We are given 11 crystals that contain oxygen. We look for one whose band gap equals 4.693 eV to within 0.200 eV. Each candidate is calculated separately with HSE06 in the unnamed plane-wave code. The geometries used here come from an earlier relaxation with r2SCAN. The following table lists the mean atomic mass of each candidate, which is known beforehand.

| candidate | mean atomic mass (u) |
|---|---|
| LiYO2 (P6_3/mmc) | 32 |
| BaBiAsO6 (P312) | 57 |
| ZnCdO2 (P3m1) | 52 |
| HfWO5 (I4mm) | 63 |
| Al2CdSnO6 (P-6m2) | 38 |
| Ca3SiO (Imma) | 33 |
| Sb4PIO4 (C2/m) | 71 |
| ScAlO3 (R3c) | 24 |
| ScGa3O6 (R3) | 35 |
| LaScGa2O6 (I-42m) | 42 |
| Be4Te3O (P-43m) | 54 |

Among crystals that contain oxygen, a higher mean atomic mass mostly goes with a smaller band gap. This is known from earlier results. It helps us choose the next candidate.

A first calculation for Sb4PIO4 yields a band gap of 0.442 eV. The last result lies below the target. We pick LaScGa2O6, since its mean atomic mass of 42 u is lower. Its result is 4.754 eV. This is within the tolerance. So this crystal is the one we were looking for.